Using r2SCAN in VASP, I looked for the strain along [0001] under uniaxial stress at which the effective electron mass of NaY2FeO6 (R-3) equals 1.88 mₑ to within 0.01 mₑ. Only the following settings could be computed: -1.5, 0, +1.5 and +3 %.

I began with 0 %, which gives 1.91 mₑ. The value is above the target. With only one point I cannot yet tell the direction, so my second run is at −1.5 %, giving 1.87 mₑ. This is within the tolerance, so the search is over. By interpolation between the runs, 1.88 mₑ itself lies at about −1.13 %.